The pressure at which LaTaCd2N4 (I-4m2) has a volume per atom of 13.9 Å³ (tolerance 0.1 Å³) is determined from a series of PBE calculations with SIESTA. Calculations are available only at 0, 3, 6 and 12 GPa.

The search begins at 0 GPa with a result of 14.5 Å³. It is known that pressure lowers the volume per atom. As the value so far is too high, the search continued with 3 GPa. The result was 14.2 Å³. The straight line through the previous two results meets the target at roughly 6.0 GPa, so the next run is at 6 GPa, the closest setting available. It gives 13.9 Å³. This is within the tolerance of the target, and the search ends.